Of 15 crystals that contain indium, one with a maximum zone-centre phonon frequency without LO shift of 283 cm⁻¹, within 20 cm⁻¹, is sought. Each candidate is calculated in turn with LDA in CP2K 2026.2. Earlier calculations give the following values of mean nearest-neighbour distance for the candidates.

\begin{tabular}{lrr}
\hline
candidate & structure & mean nearest-neighbour distance (Å) \\
\hline
GaIn2Sb3 & P3m1 & 2.711 \\
Ca2InSb & Amm2 & 3.052 \\
In3BSb4 & P-43m & 2.506 \\
In2IBr & Amm2 & 3.062 \\
In2S3 & R-3m & 2.558 \\
GaInSbN & P4/mmm & 2.571 \\
InAgSe2 & P-4m2 & 2.580 \\
GaIn3H12 & R-3m & 1.829 \\
ScInN2 & P4/mmm & 2.262 \\
AgInTe2 & P-42\_1m & 2.830 \\
InNiSb & half-Heusler & 2.659 \\
In4TeSe2S & P3m1 & 2.648 \\
GaIn2Se3 & C2/m & 2.564 \\
In2SeS & P-6m2 & 2.567 \\
In2Ge2Te5 & P-3m1 & 2.864 \\
\hline
\end{tabular}

The choice is guided by earlier results for crystals that contain indium, in which those with a larger mean nearest-neighbour distance mostly have a lower maximum zone-centre phonon frequency without LO shift.

1. First, In2Ge2Te5. Result: 189 cm⁻¹.
2. Since the last result is too low, the next candidate has a smaller mean nearest-neighbour distance: GaIn2Sb3, at 2.711 Å, giving 210 cm⁻¹.
3. The linear estimate for the mean nearest-neighbour distance is about 2.179 Å, and of the remaining candidates ScInN2 comes nearest, with 2.262 Å. It gives 527 cm⁻¹.
4. A straight line through the last two results puts the target at a mean nearest-neighbour distance of about 2.608 Å. Nearest among those left: InAgSe2 (2.580 Å), which gives 210 cm⁻¹.
5. Linear estimate from the last two results: mean nearest-neighbour distance about 2.507 Å. Closest remaining candidate: In3BSb4, at 2.506 Å. Result: 451 cm⁻¹.
6. Estimate (straight line, last two results): mean nearest-neighbour distance of 2.558 Å. Remaining candidate closest to it: In2S3, 2.558 Å. Result: 294 cm⁻¹.

This crystal is the one sought, and the search ends.